## Screening crystals that contain boron for a chosen band gap

The target is a band gap of 7.70 eV, within 0.30 eV. The candidates are 13 crystals that contain boron. Each run uses GLLB-SC in GPAW 26.7.0 on one candidate. Before these calculations, all structures were relaxed with PBEsol. The table below lists the known mean atomic mass of each candidate.

| candidate | mean atomic mass (u) |
|---|---|
| BAs (zinc blende) | 42.9 |
| CuBS2 (I-42d) | 34.6 |
| Al3BN4 (C2/m) | 18.5 |
| GaBSbP (P3m1) | 58.3 |
| GaBAs2 (P-4m2) | 57.6 |
| Al2InBN4 (P-42m) | 29.5 |
| BN (wurtzite) | 12.4 |
| B2SbP (P-4m2) | 43.6 |
| AlBN2 (R3m) | 16.5 |
| Al2In2BAs5 (Cm) | 66.9 |
| B3AsP2 (I-4m2) | 28.2 |
| MgZrB2O6 (R-3) | 23.3 |
| Al3BAs4 (P-43m) | 48.9 |

For crystals that contain boron, earlier results link mean atomic mass and band gap. A higher value of one mostly comes with a lower value of the other. The choice of candidates follows this. A first calculation for Al3BAs4 yields a band gap of 1.03 eV. This result is too low. A crystal with a lower mean atomic mass is therefore next. This is BN, with a mean atomic mass of 12.4 u. It gives 7.72 eV. This value is close enough to the target. No further crystal is checked.